### Finding a target effective hole mass among crystals of space group P6_3mc

This page records a search among 15 crystals of space group P6_3mc for an effective hole mass of 0.719 mₑ, within 0.040 mₑ. Each candidate is calculated in turn with LDA in SIESTA 5.4.2. Values of minimum direct gap, known for each candidate from previous calculations, are summarised in the following table.

```
candidate  minimum direct gap (eV)
MgHgS2                         0.9
HfSiC2                         1.0
MgS                            3.4
MoTeSe                         1.3
CdS                            1.2
GaInS2                         1.0
Ga4TeSe3                       0.4
ZnHgS2                         0.5
CdPbSe2                        1.2
CdZnS2                         1.4
CuTeCN                         1.5
BiTeF                          1.4
HgPbSeS                        0.7
LiZnSb                         0.4
SnC                            1.2
```

Among crystals of space group P6_3mc, a larger minimum direct gap has mostly been found together with a larger effective hole mass in earlier results. The choice of the next candidate was guided by this.

1. The search is started with SnC. Its effective hole mass is found to be 0.244 mₑ.
2. The value lies below the target, and a candidate with a larger minimum direct gap is taken: CuTeCN (1.5 eV), which gives 0.349 mₑ.
3. Too low a value is found, so the search moves to a larger minimum direct gap. For MgS, with 3.4 eV, 0.725 mₑ is obtained.

Since the result lies within the tolerance of the target, the search among the crystals is ended here, after three runs.